Runs with r2SCAN in the unnamed code are used to find the shear strain ε_xy at which InP (zinc blende) has an energy above the undeformed crystal of 1.2 meV/atom, to within 0.2 meV/atom. Calculations are available only at the following settings: +0.29, +0.57, +0.86, +1.14, +1.43, +1.71 and +2 %.

The search begins at +1.43 %, which gives 3.0 meV/atom. The next run uses +1.14 % and gives 1.9 meV/atom. This choice follows from the value so far being too high, since the energy rises as the crystal is deformed further.

Continuing in the same direction, the next run is made at +0.57 %, and gives 0.5 meV/atom. The target lies between the results at +0.57 % and +1.14 %, so the next run is at +0.86 %, between the two. It gives 1.1 meV/atom. This value is acceptable, being within the tolerance, and the search concludes with four runs in all.